Which of 10 crystals of four elements has a minimum direct gap of 1.65 eV, within 0.08 eV? We calculate the minimum direct gap one candidate at a time with r2SCAN+SOC in the unnamed code. Before these calculations, the structures had been relaxed with PBEsol. Each candidate's mean atomic mass, already known, appears in the table below.

| candidate | mean atomic mass (u) |
|---|---|
| Mg3HgTe3S (Pmm2) | 86 |
| Sr3Zr2TiO9 (Cmmm) | 42 |
| Mg2Zn2CdS5 (R3m) | 45 |
| Cd3HgTe3S (Pmm2) | 119 |
| ZrHfTi2O8 (Pmm2) | 41 |
| YGa2InN4 (I-4m2) | 50 |
| YSc2InN4 (I-4m2) | 44 |
| Mg3Zn2HgO6 (C2) | 42 |
| AlIn2SbP2 (Imm2) | 73 |
| MgZnAsF (P3m1) | 46 |

The choice of candidates was guided by earlier results for crystals of four elements, in which a higher mean atomic mass mostly came with a smaller minimum direct gap.

We begin with YGa2InN4, which gives 0.75 eV. With the result too low, the search moves to ZrHfTi2O8, whose mean atomic mass of 41 u is lower, and obtains 2.63 eV. A straight line through the last two results puts the target at a mean atomic mass of about 46 u. Of the remaining candidates, MgZnAsF comes closest (46 u), and it gives 1.49 eV. From the last two results, a linear estimate suggests a mean atomic mass of about 45 u. Among the remaining crystals, Mg2Zn2CdS5 (45 u) lies nearest and gives 2.34 eV. After four runs, no untried candidate remains with a mean atomic mass between 45 u and 46 u, which is the interval where the results and the guiding rule place the wanted crystal. Of the crystals computed, MgZnAsF came closest, with 1.49 eV.